This section searches 13 crystals of four elements for one with a density of 6.43 g/cm³ to within 0.30 g/cm³, calculating the density of each candidate in turn with MACE-MPA-0 in MACE 0.3.16.

The following table gives the mean atomic mass, known beforehand, for every candidate.

| candidate | mean atomic mass (u) |
|---|---|
| CaMg2Hg3O6 (C2/m) | 65.5 |
| Li2Al3AgO6 (C2/m) | 24.9 |
| Ta2NbVC4 (P4/mmm) | 69.2 |
| Pd5PtSiGe2 (Pm) | 100.1 |
| Nb3CrC2N2 (P-6m2) | 47.8 |
| Sr2TaFeO6 (P4/mmm) | 50.8 |
| Zr2HfTiN4 (Pmm2) | 58.1 |
| SrCaRu2O6 (P4/nbm) | 42.6 |
| TaW2Mo2C5 (P3m1) | 80.1 |
| Ba3In2Te3O3 (Imm2) | 97.5 |
| V4GeSnC4 (Imm2) | 44.3 |
| Sr3ZnPtO6 (R-3c) | 56.3 |
| Li16Ta2N8O (R-3) | 22.3 |

The selection uses a trend seen in earlier results for crystals of four elements: a higher mean atomic mass mostly comes with a higher density.

1. First, Li2Al3AgO6 is calculated, giving 4.34 g/cm³.
2. Since the result falls short of the target, the search turns to V4GeSnC4, whose mean atomic mass is higher, at 44.3 u. Its result is 5.24 g/cm³.
3. A straight line through the last two results puts the target at a mean atomic mass of about 70.0 u. Of the remaining candidates, Ta2NbVC4 comes nearest (69.2 u). It gives 10.68 g/cm³.
4. The straight line through the two latest results reaches the target near a mean atomic mass of 49.7 u. The nearest candidate left is Sr2TaFeO6, at 50.8 u, which gives 6.42 g/cm³.

With a deviation from 6.43 g/cm³ inside the tolerance, this crystal is the one sought.